**A target linear thermal expansion coefficient at 300 K among crystals of space group F-43m**

This search looks for a crystal with a linear thermal expansion coefficient at 300 K of 14.9 ×10⁻⁶/K, within 0.6 ×10⁻⁶/K, among 10 crystals of space group F-43m. The linear thermal expansion coefficient at 300 K is calculated with PET-OMAD-S in UPET 0.3.1, one candidate at a time.

Earlier calculations provide the starting data. The table lists the bulk modulus for each candidate.

| candidate | bulk modulus (GPa) |
|---|---|
| TaNbW2 | 225.77 |
| Li2AgPb | 44.03 |
| LiMgRhSn | 91.60 |
| Li2AuSn | 63.11 |
| Li2AgSn | 52.12 |
| Li2GaPt | 87.02 |
| Li2PdSb | 70.84 |
| Li2ZnGe | 51.22 |
| Li2GaRh | 89.42 |
| Li2GaIr | 101.50 |

For crystals of space group F-43m, earlier results show a trend. Where the bulk modulus is higher, the linear thermal expansion coefficient at 300 K is mostly smaller. The choice of candidates follows this trend. The search begins with Li2GaPt, which gives a linear thermal expansion coefficient at 300 K of 16.6 ×10⁻⁶/K. The value exceeds the target. A crystal with a higher bulk modulus is chosen next: Li2GaIr, at 101.50 GPa. It gives 12.9 ×10⁻⁶/K. A linear estimate from the last two results points to a bulk modulus of about 93.67 GPa. The closest remaining candidate is LiMgRhSn, with 91.60 GPa. Its result is 14.6 ×10⁻⁶/K. The target of 14.9 ×10⁻⁶/K is met by this crystal. The search stops after three runs.